Goal: find the pressure that gives LiV4BiO12 (P-1) a minimum direct gap of 1.41 eV, to within 0.02 eV. Each run is an LDA calculation in GPAW. The relaxed structures come from r2SCAN. We can only run the calculations at 0, 2.5, 5, 7.5 and 10 GPa.

At 0 GPa, the first run gives 1.53 eV.

After a first run at the end of the range that came out too high, only one direction is left. 2.5 GPa gives 1.41 eV. That matches 1.41 eV within the tolerance, and the search is done.